This example asks at which thickness of a film with (010) faces the density of states near the Fermi level of NbWMo (Fmm2) equals 0.696 states/eV per atom, to within 0.001 states/eV per atom. We answer it by calculations in VASP 6.6.1 with r2SCAN. Calculations are available only at the following settings: 4.5, 6.8, 9 and 11.3 Å.

The search begins at 4.5 Å, where the result is 1.055 states/eV per atom. Since the first run already sat at one end of the range of settings and its value was too high, the remaining candidates all lie on one side of it. Of these, 6.8 Å comes next, and it gives 1.000 states/eV per atom.

Since the last step helped but did not go far enough, the next run is at 9 Å. It gives 0.698 states/eV per atom. The direction was right, but the step was too small. A run further on, at 11.3 Å, gives 0.696 states/eV per atom. This lies close enough to the target, and we stop here.